Screening of films that contain germanium by work function

Among 12 films that contain germanium, the one with a work function of 3.2 eV, within 0.1 eV, was sought. The work function was calculated for one candidate at a time with PBEsol in GPAW 26.7.0. The following table gives the mean nearest-neighbour distance of the candidates, taken from earlier calculations.

```
candidate            crystal structure                     film  mean nearest-neighbour distance (Å)
Y2Al2SiGe(010)                    Amm2                    6.0 Å                               2.7187
CoPdSiGe(100)                     P2_1                    4.7 Å                               2.3277
BaGe2(110)                    I4_1/amd                    8.3 Å                               2.7451
TaWSi2Ge2(010)                    Amm2                    7.0 Å                               2.5811
ZnGeAs2(11-20)                     R3m                    6.0 Å                               2.4044
SrNi2Ge2(101)                   I4/mmm                    3.8 Å                               2.3910
Si3GeSn6Pb2(010)                     –   8 Å, Pb at the surface                               2.6811
HfTa2Ga2Si2Ge2(001)                  –  13 Å, Ga at the surface                               2.6278
PdPtSiGe(100)                   Pmn2_1                    7.1 Å                               2.4048
TaSiGe(0001)                    P3_212                    6.6 Å                               2.6193
CoRuSiGe(110)                     P4mm                    6.6 Å                               2.3448
PtIrSiGe(010)                   Pmn2_1                   11.0 Å                               2.4434
```

Earlier results for films that contain germanium show that those with a larger mean nearest-neighbour distance mostly have a smaller work function. This relation was used to guide the choice of candidates. For TaWSi2Ge2(010), the first candidate, the calculation gave 4.4 eV. The target having been exceeded, BaGe2(110) was chosen for its larger mean nearest-neighbour distance of 2.7451 Å. Its calculation gave 3.2 eV. The result matches the target of 3.2 eV, and the search among the crystals was ended.